A density of states near the Fermi level of 0.961 states/eV per atom, to within 0.030 states/eV per atom, is wanted from among 15 crystals that contain titanium. The density of states near the Fermi level is worked out in the unnamed code with HISS, one crystal at a time. Relaxation of the structures was done first, with r2SCAN.

Known in advance for every candidate is its mean atomic mass, given here.

| candidate | mean atomic mass (u) |
|---|---|
| Ti2TaWSi4 (Pmm2) | 71.61 |
| TiTa4Mo5 (P4/mmm) | 125.14 |
| Ti2SiN (P6_3/mmc) | 34.46 |
| Ti2WMoSi4 (Pmm2) | 60.98 |
| Ti6AlSnC2 (Fm-3m) | 45.69 |
| Ti3W3Si4 (Amm2) | 80.75 |
| Ti2VWSi4 (Pmm2) | 55.36 |
| Ti3W5 (Im-3m) | 132.85 |
| Ti2GaN (P6_3/mmc) | 44.87 |
| TiAlCu (Imma) | 46.13 |
| Ti3Sn (Pmmn) | 65.58 |
| MgTiPt2 (P4/mmm) | 115.58 |
| Ti3Al (Pmmn) | 42.65 |
| Ti2AlN (P6_3/mmc) | 34.18 |
| Ti2Ta3 (I4/mmm) | 127.72 |

Earlier results for crystals that contain titanium show that those with a higher mean atomic mass mostly have a higher density of states near the Fermi level. This guides the choice here, though the rule is drawn from crystals that contain titanium only.

For TiAlCu, the first candidate, the density of states near the Fermi level is 0.334 states/eV per atom.

Since the value is too low, MgTiPt2 is chosen for its higher mean atomic mass of 115.58 u. Its result is 0.308 states/eV per atom.

Against the rule of thumb, MgTiPt2 ends up further from the target. Clearly mean atomic mass is not the only factor. The search goes on. Since the value is too low, Ti3W5 is chosen for its higher mean atomic mass of 132.85 u. Its result is 0.952 states/eV per atom.

This crystal is the one sought. The search is complete after three runs.